I used PBEsol in GPAW to find which of 9 films with (001) faces that contain phosphorus reaches an ionisation energy of 5.0 eV. The tolerance was 0.1 eV, and each run covered one candidate. From earlier calculations we have the band gap for each candidate:

```
candidate     crystal structure                     film  band gap (eV)
Na3PS4(001)               I-43m                   13.8 Å          2.379
Zn3AsP5(001)                  –  14 Å, As at the surface          1.318
Na3AlP2(001)               Ibam                    9.0 Å          1.029
Hg2P3Cl(001)               C2/c                    3.7 Å          1.892
Pb2P2S7(001)                 C2                   14.6 Å          1.696
Zn3SbP5(001)                  –  14 Å, Sb at the surface          1.193
AgP2(001)                P2_1/c                   14.2 Å          0.222
ZnP2(001)              P4_12_12                    4.6 Å          1.485
Ba5P4(001)                 Pnma                    8.4 Å          0.857
```

For films with (001) faces that contain phosphorus, earlier results link the two properties. Those with a larger band gap mostly have a higher ionisation energy. I picked candidates on that basis. Pb2P2S7(001) came first. Its ionisation energy is 5.8 eV. That is too high. So the next candidate has a smaller band gap: Zn3SbP5(001), at 1.193 eV. It gives 4.4 eV. The last two results, on a straight line, reach the target at a band gap near 1.409 eV. Among the candidates left, ZnP2(001) is nearest with 1.485 eV. It comes out at 5.1 eV. This is the one. The search among the crystals stops here.